Crystals that contain cadmium: looking for a chosen effective hole mass

Among 10 crystals that contain cadmium I want to find one with an effective hole mass of 0.40 mₑ, within 0.03 mₑ. The effective hole mass is computed with LDA in GPAW for one candidate after another.

The table below lists the minimum direct gap of every candidate, taken from earlier calculations.

| candidate | minimum direct gap (eV) |
|---|---|
| Mg4ZnCdO6 (P-3m1) | 2.4 |
| BeCdSeS (P3m1) | 1.8 |
| AlCdS2Cl (P2/m) | 1.6 |
| CdZnS2 (P-4m2) | 1.4 |
| MgCd2HgTe4 (Pm) | 0.5 |
| Mg3Cd4HgSe8 (Pm) | 0.7 |
| MgZnCdTe3 (P3m1) | 1.0 |
| Mg3Cd4HgS8 (Pm) | 1.2 |
| Mg3Cd4HgTe8 (Pm) | 0.8 |
| ZnCdW2O8 (P2) | 2.9 |

Earlier results tell me that, for crystals that contain cadmium, the effective hole mass mostly follows the minimum direct gap. This guides which candidate I try next. For Mg3Cd4HgTe8, the first candidate, I find 0.21 mₑ. That is too low, so I turn to a crystal with a larger minimum direct gap: Mg3Cd4HgS8, at 1.2 eV. It gives 0.42 mₑ. The result lies within the tolerance of the target, which makes this the crystal I wanted.